## How to search crystals that contain oxygen for a target band gap

Here we search among 14 crystals that contain oxygen for a band gap of 1.9 eV. A result within 0.2 eV counts as a match. We calculate the candidates one after another with r2SCAN in the unnamed code.

The following table gives one value per candidate: its formation energy, as found in earlier calculations.

| candidate | formation energy (eV/atom) |
|---|---|
| VSiO2 (R-3m) | -1.8183 |
| Zr2TiSiO8 (Cmm2) | -3.2908 |
| MgVO3 (Cmcm) | -2.8148 |
| SrCaHf2O6 (Pmm2) | -3.5675 |
| SrCu2O3 (Cmmm) | -1.5083 |
| TiWO5 (I4mm) | -2.5602 |
| La2AlInO6 (R-3) | -3.1648 |
| CdSiO3 (Imm2) | -2.1121 |
| Sr2TiMoO6 (Fm-3m) | -3.0347 |
| In4PIO4 (C2/m) | -1.1296 |
| BaTiO3 (R3m) | -3.4124 |
| NbInPb2O6 (Amm2) | -1.9966 |
| BaSr2MgGe2O8 (P-3m1) | -2.7086 |
| La2TiRuO6 (P4/mmm) | -2.9275 |

Earlier results for crystals that contain oxygen show that those with a higher formation energy mostly have a smaller band gap. We can use this to guide our choice among the candidates.

1. Our first choice is SrCaHf2O6, and the calculation gives 4.3 eV.
2. The result is above the target. Moving to a higher formation energy leads to TiWO5, whose formation energy is -2.5602 eV/atom. The calculation gives 1.1 eV.
3. From a straight line through the two most recent results, we aim for a formation energy of about -2.8120 eV/atom. The nearest candidate left is MgVO3, at -2.8148 eV/atom, and the calculation gives 1.8 eV.

That is within the tolerance, which means we have found the crystal we wanted.